**Density among crystals of space group Immm that contain oxygen**

The target is a density of 5.4 g/cm³, within 0.2 g/cm³, among 8 crystals of space group Immm that contain oxygen. Each candidate is calculated in turn with r2SCAN+rVV10, using the unnamed plane-wave code.

Known values of mean atomic mass for all candidates are listed below.

| candidate | mean atomic mass (u) |
|---|---|
| Hf3PbO8 | 72.56 |
| Mg2NiO3 | 25.88 |
| Ir3RuO8 | 67.14 |
| Ir3SiO8 | 61.06 |
| SnSiO4 | 35.13 |
| Mg2ZnO3 | 27.00 |
| Ir3WO8 | 74.04 |
| SiGe3Sn4O16 | 40.70 |

For crystals of space group Immm that contain oxygen, earlier results show that the density is mostly higher where the mean atomic mass is higher. This rule guides which candidate comes next. The first candidate is Ir3WO8, with a density of 11.4 g/cm³. Since the result exceeds the target, SnSiO4 follows, its mean atomic mass being lower at 35.13 u. The result is 5.9 g/cm³. The last two points, taken on a straight line, suggest a mean atomic mass of about 31.59 u. The best remaining match is Mg2ZnO3, with 27.00 u, and its result is 4.8 g/cm³. For a target of 5.4 g/cm³, the results and the search rule narrow the mean atomic mass to the range from 27.00 u to 35.13 u. No remaining candidate lies in that range. The nearest value found belongs to SnSiO4: 5.9 g/cm³.